# A screen of crystals of space group P6/mmm by linear thermal expansion coefficient at 300 K

We look for a crystal with a linear thermal expansion coefficient at 300 K of 20.2 ×10⁻⁶/K, allowing 0.6 ×10⁻⁶/K, among 9 crystals of space group P6/mmm. One candidate at a time is calculated with PBEsol in Quantum ESPRESSO.

Previous calculations provide the formation energy of each candidate. They are listed in the table below.

| candidate | formation energy (eV/atom) |
|---|---|
| Mg3TiB8 | −0.3248 |
| ZrB2 | −1.0842 |
| NbB2 | −0.7910 |
| CaZn5 | −0.2288 |
| ScB2 | −0.8989 |
| TiB2 | −1.1285 |
| SrZn5 | −0.2035 |
| YCu5 | −0.1944 |
| HfB2 | −1.0836 |

For crystals of space group P6/mmm, previous results suggest a simple guide: where the formation energy is higher, the linear thermal expansion coefficient at 300 K is mostly larger as well. The candidates are picked with this in mind. The search starts with SrZn5, which gives 21.1 ×10⁻⁶/K. That is too high, so the next candidate has a lower formation energy: CaZn5, with −0.2288 eV/atom. It gives 20.1 ×10⁻⁶/K. This crystal is the one that was looked for, so the search ends here.